The band gap of Ga4InP5 (Imm2) is to be brought to 0.901 eV, within 0.010 eV, by choosing the strain along [100] under uniaxial stress. The calculations use GPAW with WC. The crystal structures had been relaxed beforehand with PBE. Calculations can be done at 0, +1.5, +3 and +4.5 % and at no other setting.

A first calculation at 0 % yields 1.118 eV. A value that is too high at the outermost setting leaves a single direction open. The search therefore continues with +1.5 % and obtains 1.115 eV. The last step went the right way but not far enough, so the next run is at +3 %, further on. It gives 1.004 eV. The last two runs, joined by a straight line, point to about +4.4 %. At +4.5 %, the nearest setting available, the result is 0.899 eV. This agrees with 0.901 eV to within the tolerance, and the search is complete.